Calculations in ABINIT with LDA give the minimum direct gap of one candidate at a time. The search covers 12 crystals that contain cadmium. The target is 0.856 eV, within 0.100 eV.

Earlier calculations give the mean nearest-neighbour distance of each candidate. The table lists them.

```
candidate,structure,mean nearest-neighbour distance (Å)
CdPb2SeS2,P-3m1,2.833
CdF2,fluorite,2.294
KCdP,P4/nmm,2.872
CaCdSi2O6,C2/c,1.727
KCdAs,P4/nmm,2.942
ZnCdSe2,R3m,2.459
Cd2HgS3,P3m1,2.498
MgCdSe2,P3m1,2.563
MgCdSe2,R3m,2.560
Sr3CdO4,Pm-3m,2.480
Ba2CdWO6,Fm-3m,2.136
LiCdP,half-Heusler,2.582
```

For crystals that contain cadmium, earlier results help. When the mean nearest-neighbour distance is larger, the minimum direct gap is mostly smaller. The choice follows this trend. Candidate one is CdPb2SeS2. Its calculated minimum direct gap is 0.589 eV. Below target, so the search turns to a smaller mean nearest-neighbour distance. MgCdSe2 (P3m1) has 2.563 Å and gives 1.254 eV. By a straight line through the last two points, the target needs a mean nearest-neighbour distance near 2.725 Å. LiCdP is closest, at 2.582 Å, and gives 0.686 eV. After three runs, no match has turned up. The guiding rule, together with these results, places the wanted mean nearest-neighbour distance between 2.563 Å and 2.582 Å. No candidate left to try lies inside that window. Of all the crystals computed, LiCdP came nearest, with 0.686 eV.